This search looks for a crystal with a minimum direct gap of 1.65 eV, within 0.05 eV, among 12 crystals that contain carbon. Each candidate in turn gets a PBEsol calculation in GPAW.

The following table lists the mean nearest-neighbour distance for each candidate, taken from earlier calculations.

```
candidate	mean nearest-neighbour distance (Å)
Zr2Si3C5 (P3m1)	1.96
GeC (R-3m)	1.78
KCdCClO3 (P-6m2)	1.88
YScC3N6 (Cm)	1.41
Si3SnC4 (Amm2)	1.92
Si4GeC5 (I-4m2)	1.90
Na2Zn2TeC (Pmm2)	2.37
Si2GeC (I-42d)	2.05
Si8Ge7C (C2)	2.24
SnC3 (P-4m2)	1.79
Si4PbC5 (P3m1)	1.91
Ag2CO3 (P2_1/m)	1.59
```

The search draws on earlier results for crystals that contain carbon, which show that a larger mean nearest-neighbour distance mostly comes with a smaller minimum direct gap.

1. A calculation on Si4PbC5 opens the search and returns 1.08 eV.
2. This is too low, so the next candidate has a smaller mean nearest-neighbour distance: GeC, at 1.78 Å. It gives 1.64 eV.

The search therefore ends with this crystal as the one sought.